The biaxial strain in the (010) plane at which In4AsP3 (Cm) reaches a set volume per atom

This section looks for the biaxial strain in the (010) plane that gives In4AsP3 (Cm) a volume per atom of 27.075 Å³, within 0.030 Å³. All runs use GFN1-xTB in tblite. Calculations are available only at -1, -0.5, 0, +0.5 and +1 %.

The starting point is 0 %. There the value is 26.918 Å³.

A result that is too low calls for a change of setting. The change is chosen because stretching a crystal usually gives it more volume. +0.5 % is taken next. It yields 27.060 Å³. The target of 27.075 Å³ is met at +0.5 %, with 27.060 Å³. In total, two runs were needed.